**Al2O3 (R-3c): the pressure needed for a target volume per atom**

At which pressure does the volume per atom of Al2O3 (R-3c) reach 8.67 Å³, within 0.01 Å³? PBE calculations in GPAW 26.7.0 answer this. No setting other than 0, 1.5, 3, 4.5 and 6 GPa can be run.

The search starts at 1.5 GPa, which gives 8.78 Å³.

It is known that pressure lowers the volume per atom. The value so far is too high, so the search continues with 4.5 GPa, which yields 8.67 Å³.

The result lies close enough to 8.67 Å³, within the tolerance, and the search is complete.